Finding the pressure at which Au2HgSn (P-6m2) reaches a target lattice parameter c

Calculations with LDA in VASP 6.6.1 are used to locate the pressure at which Au2HgSn (P-6m2) has a lattice parameter c of 16.5791 Å, within 0.0030 Å. Calculations are available only at 0, 0.5, 1 and 2 GPa.

The first run, at 0 GPa, gives 16.6097 Å. So far the value is too high. It is known that pressure usually shortens the lattice parameters. The next run accordingly used 0.5 GPa and obtained 16.5942 Å. A linear estimate from the last two runs places the target near 0.99 GPa. The closest setting that can be used is 1 GPa, and it yields 16.5807 Å. This meets the target 16.5791 Å within the tolerance, and no further run is needed.